It is to be determined at which strain along [1-100] under uniaxial stress the minimum direct gap of SrCaO2 (P-6m2) reaches 3.398 eV, within 0.005 eV. This is answered by calculations with PBE in FLEUR MaX-R8.1. Prior to these calculations, all structures were relaxed with PBEsol. The available settings are limited to -1, 0, +1 and +2 %, and no runs are possible at other values.

Starting at -1 %, the first result is 3.444 eV.

Because the first run was placed at the end of the available range and its value was too high, the search is restricted to the settings on one side. The next run uses 0 %, and 3.428 eV is obtained.

From a linear estimate based on the last two results, the target is expected near +1.9 %. The closest setting that can be used is +2 %, where 3.346 eV is obtained.

A straight line through the last two runs reaches the target at about +0.7 %. The nearest available setting, +1 %, is used next and gives 3.395 eV.

This result is accepted as within the tolerance, and the search is concluded.